For Al2Ga2SbAs3 (Fmm2), the shear strain between [001] and [010] is sought that gives a minimum direct gap of 1.143 eV, with a tolerance of 0.010 eV. All runs use HSE06@PBE in GPAW 26.7.0. The structures used here come from an earlier relaxation carried out with PBEsol. The protocol allows calculations at 0, +1.8, +3.6 and +5.4 % and at no intermediate or further settings.

An initial run at 0 % returns 1.376 eV.
The first run used an end setting of the range and its result was too high, so only settings on one side remain. The next is +3.6 %, which gives 1.247 eV.
On a linear estimate the target lies at about +6.5 %. Of the settings available, +5.4 % is nearest. It gives 1.150 eV.
That lies within the tolerance, and no further runs are needed.

The following table lists the runs in full, in the order in which they were done.

```
strain (%)  minimum direct gap (eV)
0                             1.376
3.6                           1.247
5.4                           1.150
```